This search looks for the biaxial strain in the (001) plane that gives TiV4Si3 (I4/mcm) a mean nearest-neighbour distance of 2.492 Å, within 0.003 Å. Each run is a calculation with PBE in the unnamed plane-wave code. Runs were possible at a fixed set of values, namely -3, -1.5, 0, +1.5 and +3 %.

At 0 %, the first calculation yields 2.467 Å. The result is too low. Basic physics says that stretching a crystal usually moves its atoms apart. This makes +3 % the sensible next setting. It returns 2.494 Å.

That is within the tolerance, so the search ends here. Interpolation between the runs suggests that +2.78 % would give exactly 2.492 Å.